The goal is the strain along [11-20] under uniaxial stress at which LiNbO2 (P6_3/mmc) has a minimum direct gap of 1.66 eV, to within 0.01 eV. Each run uses r2SCAN+D3(BJ)-ATM in the unnamed code. Only -3, -2, -1 and 0 % are open to calculation.

A first calculation at 0 % gives 1.85 eV. The result is too high, and the first run sat at the edge of the range. So only one direction is left. Running -1 % gives 1.78 eV. A linear estimate from the last two points gives about -2.7 %. We run the closest available setting, -3 %, and get 1.66 eV. This is within the tolerance. The search ends.